We ask at which share of Ge replaced by Si the bulk modulus of GeO2 (rutile) reaches 268 GPa, within 3 GPa, and answer this with calculations using PET-OMAD-S in UPET 0.3.1. We restrict the runs to 0, 25, 50, 75 and 100 %, and no intermediate settings are computed.

Starting at 0 %, we find 228 GPa.

Because the opening run already sits at the end of the range and falls short of the target, the search can only continue in one direction. The next run uses 25 % and yields 236 GPa.

The last step goes the right way but not far enough, so the next run moves further, to 50 %, and gives 253 GPa.

A straight line through the last two runs reaches the target at about 72 %. The nearest available setting is 75 %, and it gives 268 GPa.

This meets the target of 268 GPa within the tolerance, so no further runs are needed.